This memo describes a search among 12 crystals of space group F-43m that contain germanium for a crystal whose maximum atomic spin moment is 3.50 μB, within 0.04 μB. Each candidate is calculated in turn with PBEsol in GPAW 26.7.0. Previous calculations provide the density of states near the Fermi level for all candidates, summarised here.

```
candidate  DOS within 0.2 eV of the Fermi level (states/eV per atom)
MnNiPtGe                                                       0.615
Fe2CoGe                                                        0.492
MnFeAgGe                                                       0.619
MnAgPtGe                                                       0.367
MnNiRuGe                                                       0.752
MnCoAgGe                                                       0.824
MnNiRhGe                                                       0.796
MnFeCoGe                                                       0.610
MnCoNiGe                                                       0.951
BeCoNiGe                                                       0.623
MnNiAuGe                                                       0.586
Mn2CoGe                                                        0.824
```

In earlier results for crystals of space group F-43m that contain germanium, the density of states near the Fermi level and the maximum atomic spin moment mostly move in opposite directions, so that a higher density of states near the Fermi level tends to mean a smaller maximum atomic spin moment. The candidates are picked with this in mind.

We start with BeCoNiGe, which gives 0.51 μB.

Since the value is too low, the next choice is MnAgPtGe, with a lower density of states near the Fermi level of 0.367 states/eV per atom. The result is 3.66 μB.

Since the value is too high, the next choice is Fe2CoGe, with a higher density of states near the Fermi level of 0.492 states/eV per atom. The result is 2.62 μB.

The search stops here. Based on the results collected and the rule used for the search, the crystal we are looking for should have a density of states near the Fermi level between 0.367 states/eV per atom and 0.492 states/eV per atom, but no candidate that has not yet been tried lies in that interval. The nearest value found was 3.66 μB, for MnAgPtGe.